Question: which of the 10 crystals with the half-Heusler structure has a lattice parameter a of 6.316 Å, within 0.040 Å? The lattice parameter a is calculated with MACE-MPA-0 in MACE 0.3.16, one candidate at a time. Already available for all candidates is the mean atomic mass:

```
candidate  mean atomic mass (u)
CsNaSe                     78.3
VNiSi                      45.9
ZrCoSb                     90.6
TiFeSn                     74.1
ErNiSb                    115.9
ZrPdSn                    105.5
AlGaC                      36.2
TiIrAs                    105.0
MgScGa                     46.3
YHF                        36.3
```

The choice is guided by earlier results for crystals with the half-Heusler structure, in which those with a higher mean atomic mass mostly also have a larger lattice parameter a. First candidate: YHF, with a lattice parameter a of 5.478 Å. Too low, so a crystal with a higher mean atomic mass is next: TiFeSn, with mean atomic mass 74.1 u. It gives 6.005 Å. The last two results, joined by a straight line, place the target near a mean atomic mass of 96.4 u. ZrCoSb, with 90.6 u, comes nearest and gives 6.087 Å. Too low. Next candidate, higher in mean atomic mass: TiIrAs (105.0 u), with 5.964 Å. The result for TiIrAs moved away from the target, against the rule of thumb. So mean atomic mass is not all that counts. The search continues. Since the last result is too low, the next candidate has a higher mean atomic mass: ErNiSb, at 115.9 u, giving 6.328 Å. This meets the target of 6.316 Å, so the search ends with this crystal.